**Density of W4Se5S3 (P3m1) as a function of strain along [0001] under uniaxial stress**

A series of r2SCAN+D3(BJ) calculations with VASP was used to identify the strain along [0001] under uniaxial stress at which the density of W4Se5S3 (P3m1) comes to 8.57 g/cm³, within 0.01 g/cm³. Calculations are available only at the following settings: 0, +0.75, +1.5 and +2.25 %.

The first run, at 0 %, gives 8.69 g/cm³.

Because stretching a crystal usually lowers its density, a value that is too high indicates on which side the target lies. The next run was therefore made at +1.5 % and yielded 8.57 g/cm³.

This lies within the tolerance of the target value, and the search therefore stops here.